Sought is the one among 12 gallium vacancies whose defect formation energy equals 7.676 eV within 0.300 eV. Each candidate is calculated in turn with MACE-MPA-0+D3(BJ) using MACE 0.3.16.

For each candidate, earlier calculations provide the maximum shift of a host atom:

\begin{tabular}{lrrr}
\hline
candidate & crystal structure & defect & max. shift of a host atom (Å) \\
\hline
AlGa2N3 & P3m1 & Ga vacancy (site 1 of 2), cell of 23 atoms & 0.2 \\
Ga4TeSe3 & P3m1 & Ga vacancy (site 3 of 4), cell of 31 atoms & 0.8 \\
Ga3AlAs4 & P3m1 & Ga vacancy (site 2 of 3), cell of 31 atoms & 0.3 \\
Ga2O3 & R-3c & Ga vacancy, cell of 39 atoms & 0.2 \\
Ga5As3N2 & Imm2 & Ga vacancy (next to 4 As), cell of 29 atoms & 0.5 \\
YGaIn2N4 & Cm & Ga vacancy, cell of 31 atoms & 0.9 \\
AlGa5P3N3 & P3m1 & Ga vacancy (site 5 of 5), cell of 47 atoms & 0.2 \\
Mg2AlGa3O8 & Cm & Ga vacancy (4-fold site), cell of 27 atoms & 0.3 \\
GaSe & R3m & Ga vacancy (site 2 of 2), cell of 27 atoms & 1.2 \\
Ga8Te2Se3S3 & P1 & Ga vacancy (site 5 of 8), cell of 31 atoms & 1.2 \\
Al3Ga4As7 & C2 & Ga vacancy (site 1 of 2), cell of 27 atoms & 0.3 \\
Ga5As4P & R3m & Ga vacancy (site 4 of 5), cell of 29 atoms & 0.3 \\
\hline
\end{tabular}

For gallium vacancies, earlier results point to a trend: a larger maximum shift of a host atom mostly comes with a lower defect formation energy. The choice of candidates follows it.

1. For the Ga vacancy in GaSe, the first candidate, the result is 2.313 eV.
2. Since the result is too low, the next candidate has a smaller maximum shift of a host atom. The Ga vacancy in Ga5As3N2, with 0.5 Å, gives 1.577 eV.
3. With the Ga vacancy in Ga5As3N2, the result moved away from the target, so factors other than the maximum shift of a host atom play a part. The search goes on. For the Ga vacancy in AlGa2N3, chosen for its smaller maximum shift of a host atom of 0.2 Å after a result that was too low, the calculation gives 7.490 eV.

The target of 7.676 eV is met within the tolerance by this crystal, and no further candidates are needed.